This section determines the share of Mo replaced by Nb at which the lattice parameter a of MoSiC2 (P3m1) reaches 3.0887 Å, within 0.0020 Å. The answer is obtained from SevenNet-0 calculations in SevenNet 0.13.0. The available runs are restricted to the settings 0, 5.56, 11.11 and 25 %.

At 0 %, the first run yields 3.0735 Å. Because the initial run was made at the extreme setting and its value was too low, the search could continue in one direction only. At 5.56 % the value is 3.0827 Å. A straight line through the last two runs reaches the target at about 9.2 %. The nearest available setting is 11.11 %, which gives 3.0924 Å. No setting meets the tolerance. The target of 3.0887 Å lies between the results for the neighbouring settings 5.56 % and 11.11 %, but neither is close enough. The nearer of the two is 11.11 %, with 3.0924 Å. Linear interpolation between the two results reaches the target at about 9.0 %.

The runs described above are listed below in the order in which they were performed.

| share replaced (%) | a (Å) |
|---|---|
| 0 | 3.0735 |
| 5.56 | 3.0827 |
| 11.11 | 3.0924 |